# Selection from crystals that contain oxygen by maximum instantaneous d-shell moment

Among 11 crystals that contain oxygen, one with a maximum instantaneous d-shell moment of 1.168 μB, within 0.050 μB, was sought. Each candidate was calculated in turn with PBEsol+DMFT in w2dynamics 1.1.5 on the bands of Quantum ESPRESSO 7.5. These calculations used structures relaxed previously with r2SCAN. The calculations assume a paramagnet at 600 K.

The table below lists the maximum lasting d-shell moment of each candidate, taken from earlier calculations.

```
candidate  structure  max. lasting moment of a d shell (μB)
SrPd2O6        P-31m                                   0.14
Ba3NiO4       I4/mmm                                   1.80
VSnO4           Cmmm                                   1.01
SrNiSO2         Cmcm                                   0.00
VInO3            R3c                                   1.95
SrCu3O4         Cmmm                                   0.47
SrCaRu2O6     P4/mmm                                   1.05
Mg2NbO3         Immm                                   1.05
CuO        rock salt                                   0.92
TaFePb2O6       Pmm2                                   4.67
Ti2O       CdI2 type                                   0.03
```

Earlier results for crystals that contain oxygen showed that those with a larger maximum lasting d-shell moment mostly had a larger maximum instantaneous d-shell moment. This guided the choice of candidates.

For Mg2NbO3, the first candidate, the maximum instantaneous d-shell moment came out as 1.805 μB. The value was above the target. A smaller maximum lasting d-shell moment was needed, and SrPd2O6, at 0.14 μB, gave 1.246 μB. Drawing a straight line through the last two results gave a maximum lasting d-shell moment of about 0.01 μB. SrNiSO2, at 0.00 μB, was closest among those left and gave 1.161 μB. Its result matched 1.168 μB within the tolerance, which made it the crystal looked for.